# Strain along [010] under uniaxial stress required for a chosen transverse strain in SiGe (Ama2)

At what strain along [010] under uniaxial stress does the transverse strain of SiGe (Ama2) reach 0.503 %, within 0.050 %? We answer this with PBE calculations in SIESTA 5.4.2. Calculations can only be run at the following settings: -2, -1, +1 and +2 %.

The run at -1 % comes out at 0.260 %.

So far the result is too low, and a crystal that is stretched in one direction usually shrinks across it. That points to -2 %, which gives 0.531 %.

That meets the tolerance, and the search finishes after two runs.

By interpolation, the value 0.503 % itself lies at about -1.90 %.